Target minimum optical phonon frequency within crystals of space group I-42d that contain phosphorus

Which of 9 crystals of space group I-42d that contain phosphorus has a minimum optical phonon frequency of 97.1 cm⁻¹ within 2.0 cm⁻¹? Minimum optical phonon frequency is calculated one candidate at a time with PET-OMat-S in UPET. Known mean nearest-neighbour distances of the candidates, taken from earlier calculations, are listed below.

| candidate | mean nearest-neighbour distance (Å) |
|---|---|
| CuGeP2 | 2.2921 |
| CuSiP2 | 2.2715 |
| CuPbP2 | 2.3748 |
| BeGeP2 | 2.2186 |
| CdPbP2 | 2.6124 |
| ZnSnP2 | 2.4377 |
| CdGeP2 | 2.4178 |
| AgPN2 | 1.8450 |
| In2AsP | 2.6099 |

For crystals of space group I-42d that contain phosphorus, earlier results link a larger mean nearest-neighbour distance mostly to a lower minimum optical phonon frequency. The choice of candidates follows this.

Candidate 1 is CdPbP2, with a minimum optical phonon frequency of 44.3 cm⁻¹.

Since the target is undershot, the next candidate is BeGeP2, whose mean nearest-neighbour distance is smaller at 2.2186 Å, and it returns 135.9 cm⁻¹.

A straight line through the last two results gives a mean nearest-neighbour distance of about 2.3854 Å. The nearest candidate left, CuPbP2 with 2.3748 Å, gives 62.6 cm⁻¹.

The last two results, joined linearly, point to a mean nearest-neighbour distance of about 2.3013 Å. Of those left, CuGeP2 is closest (2.2921 Å). Result 96.3 cm⁻¹.

Close enough to 97.1 cm⁻¹, so this is the crystal sought.